Which of 10 indium vacancies has a defect formation energy of 2.64 eV, within 0.20 eV? The defect formation energy is calculated for one candidate at a time, with MACE-MPA-0+D3(BJ) in MACE. Earlier calculations give the outward shift of the neighbours of each candidate. The table lists them.

| candidate | crystal structure | defect | mean outward shift of neighbours (Å) |
|---|---|---|---|
| GaIn2As3 | I-4m2 | In vacancy, cell of 29 atoms | −0.390 |
| In5SbP4 | I-4 | In vacancy (next to 4 P), cell of 29 atoms | −0.243 |
| Al3GaIn2N6 | Cm | In vacancy (site 2 of 2), cell of 35 atoms | 0.005 |
| TaInO4 | P2/c | In vacancy, cell of 23 atoms | 0.026 |
| InGaZnO4 | R3m | In vacancy, cell of 27 atoms | 0.264 |
| In2O3 | Ia-3 | In vacancy (site 2 of 2), cell of 39 atoms | 0.213 |
| InN | wurtzite | In vacancy, cell of 35 atoms | 0.100 |
| GaIn3P4 | Cm | In vacancy (site 2 of 3), cell of 31 atoms | −0.280 |
| AlInO3 | R32 | In vacancy, cell of 39 atoms | 0.090 |
| GaIn4As5 | R3m | In vacancy (site 3 of 4), cell of 29 atoms | −0.379 |

Earlier results for indium vacancies help here. In these, the defect formation energy is mostly higher when the outward shift of the neighbours is larger.

The calculation for the In vacancy in InGaZnO4 comes first. It gives a defect formation energy of 8.25 eV. This is too high, so we need a smaller outward shift of the neighbours. The In vacancy in In5SbP4 has −0.243 Å. Its result is 2.73 eV. This is the crystal we were looking for.